Suppose we need ZrPtS4 (P2/m) with a density of 5.94 g/cm³, within 0.01 g/cm³. Which biaxial strain in the (100) plane achieves this? Calculations with PBE+D3(BJ) in the unnamed plane-wave code will tell. Calculations are available only at the following settings: -1.6, -0.8, 0, +0.8 and +1.6 %.

We begin at 0 % and obtain 5.82 g/cm³. So far the result is too low. We know that stretching a crystal usually lowers its density. Following that, the next run uses −0.8 % and yields 5.87 g/cm³. From a linear estimate based on the last two results, the target lies near −1.92 %. At −1.6 %, the closest setting, the result is 5.93 g/cm³. With this result inside the tolerance, the search ends after three runs.